Our search covers 16 crystals that contain aluminium. The target is a longitudinal speed of sound of 8.99 km/s with a tolerance of 0.20 km/s. Each step is one calculation with PBEsol in the unnamed code.

For every candidate, the mean nearest-neighbour distance is already known from earlier calculations. Here they are.

```
candidate             mean nearest-neighbour distance (Å)
AlInAsP (P3m1)                                      2.472
Ti3Al2Mo (P-3m1)                                    2.673
Sc2AlGaN4 (I-4)                                     1.962
Al5Co2NiIr2 (P2/m)                                  2.488
AlCuRu2 (Heusler)                                   2.556
Al6SbAsP4 (C222)                                    2.409
Sc4AlInN6 (Cmmm)                                    2.160
Al2Co (antifluorite)                                2.427
AlIn2AsP2 (Cm)                                      2.444
Al4PN3 (P3m1)                                       1.948
AlCuPt2 (I4/mmm)                                    2.632
Al4CuMo (I4/mmm)                                    2.573
AlP (NiAs type)                                     2.514
Al3Ni2Rh (P4/mmm)                                   2.501
Sc2AlN3 (I4/mmm)                                    2.091
AlInIr6 (P4/mmm)                                    2.699
```

Among crystals that contain aluminium, a larger mean nearest-neighbour distance has mostly gone with a lower longitudinal speed of sound in earlier results. This helps us decide which candidate to try.

We begin with AlP. Its longitudinal speed of sound comes out as 7.64 km/s. We are below the target, so the next crystal should have a smaller mean nearest-neighbour distance. Al6SbAsP4 fits, with 2.409 Å, and gives 6.61 km/s. The result for Al6SbAsP4 moved away from the target, against the rule of thumb. So the mean nearest-neighbour distance is not all that matters. The search goes on. We are below the target, so the next crystal should have a smaller mean nearest-neighbour distance. Sc2AlN3 fits, with 2.091 Å, and gives 10.17 km/s. From the last two points, a straight line gives a mean nearest-neighbour distance of about 2.196 Å for the target. We pick Sc4AlInN6, whose mean nearest-neighbour distance of 2.160 Å is nearest, and obtain 8.92 km/s. This is within the tolerance of the target, so this crystal is the one we were looking for.